For TiB2 (P6/mmm), runs with PBE in ABINIT search for the share of Ti replaced by Zr that brings the mean nearest-neighbour distance to 1.9933 Å, within 0.0050 Å. Sampling is restricted to 0, 33.3, 66.7 and 100 %, with nothing in between.

With 0 % as the starting point, the value is 1.9601 Å. With the first run at a limit of the range and its value too low, the remaining choices all lie on one side. The run at 33.3 % yields 1.9900 Å. This falls within the tolerance, so the search for 1.9933 Å ends with two runs.